This part looks for the biaxial strain in the (0001) plane that gives Au5Sn (R32) a volume per atom of 17.990 Å³, within 0.050 Å³. All runs use HSE06 in the unnamed code. Calculations are only available at the following settings: -3, -1.5, 0, +1.5 and +3 %.

To begin with, we calculate at +3 % and get 18.674 Å³.

So far the result is too high. We know that stretching a crystal usually gives it more volume, and that points the search toward +1.5 %. The run with +1.5 % gave 18.591 Å³.

That moved in the right direction, though not far enough. The next run is at 0 %, further on, and gives 18.405 Å³.

Following a straight line through the last two runs, the target falls at about -3.3 %. So the next run is at -3 %, the nearest available setting, giving 17.879 Å³.

The target lies between the results at -3 % and 0 %, so we try -1.5 %, which lies between them. It gives 18.145 Å³.

This one does not resolve. The target, 17.990 Å³, falls between the results for the neighbouring settings -3 % and -1.5 %, and both are outside the tolerance. -3 % is the closer of the two, giving 17.879 Å³. A straight-line estimate places the target at about -2.4 %.